Determination of the strain along [1-100] under uniaxial stress at which Si3Ge5 (P3m1) reaches a target mean nearest-neighbour distance

Target: mean nearest-neighbour distance of Si3Ge5 (P3m1) equal to 2.4042 Å, tolerance 0.0004 Å. Variable: strain along [1-100] under uniaxial stress. Method: Tersoff. Program: LAMMPS 22 Jul 2025. Runs are available only at the following settings: 0, +1.2, +2.4 and +3.6 %.

The first run is made at 0 % and gives 2.4014 Å. As stretching a crystal usually moves its atoms apart, a value that is too low indicates on which side to continue. The next run uses +2.4 % and yields 2.4068 Å. A straight line through the last two runs reaches the target at about +1.2 %. The nearest available setting is +1.2 %, which gives 2.4041 Å. This value lies within the tolerance around the target of 2.4042 Å, so the search stops here.